### Which pressure gives SiGe2C (P3m1) the lattice parameter a we want?

Using LAK in VASP, I look for the pressure at which the lattice parameter a of SiGe2C (P3m1) equals 3.556 Å, within 0.010 Å. Runs are available at 0, 4, 8, 12 and 16 GPa and at no other setting.

Starting at 0 GPa, I obtain 3.779 Å. With the value too high, I look at what we know: pressure usually shortens the lattice parameters. This points me to 4 GPa, and that run gives 3.713 Å. A straight line through the last two runs reaches the target at about 13.5 GPa. The nearest setting available is 12 GPa, and it gives 3.607 Å. According to a linear estimate from the last two runs, about 15.8 GPa should hit the target. The nearest available choice is 16 GPa. It yields 3.561 Å. That is close enough to 3.556 Å, and the search ends.